Here is our question. At which pressure does the density of TiCo6SiGe5 (P6mm) reach 8.47 g/cm³, within 0.03 g/cm³? We answer it with LDA calculations in CP2K. Only the following settings can be chosen for a run: 0, 5, 10 and 15 GPa.

First we try 15 GPa. We obtain 9.00 g/cm³. The current value is too high. Here the physics helps, since pressure raises the density. The next setting is therefore 10 GPa. It gives 8.83 g/cm³. The last two runs define a straight line. That line hits the target near -0.6 GPa. We run at 0 GPa, the nearest setting, and obtain 8.45 g/cm³. The result is close enough to the target of 8.47 g/cm³. We can stop the search now.